Let us find the thickness of a film with (100) faces at which ZnHgSe2 (Pna2_1) reaches a mean nearest-neighbour distance of 2.434 Å, to within 0.002 Å. We try settings one at a time, calculating each with the unnamed plane-wave code at the PBEsol level. For this exercise, a calculation can be done at 3.6, 7.2, 10.7 and 14.3 Å, but not in between or beyond these values.

As a starting point we take 3.6 Å, which gives 2.428 Å. We began at one end of the range and got a value below the target. The search can only continue in one direction now. Trying 10.7 Å gives 2.450 Å. The target lies between the results at 3.6 Å and 10.7 Å, so we try 7.2 Å, which lies between them. It gives 2.434 Å. This is within the tolerance, so the search ends here.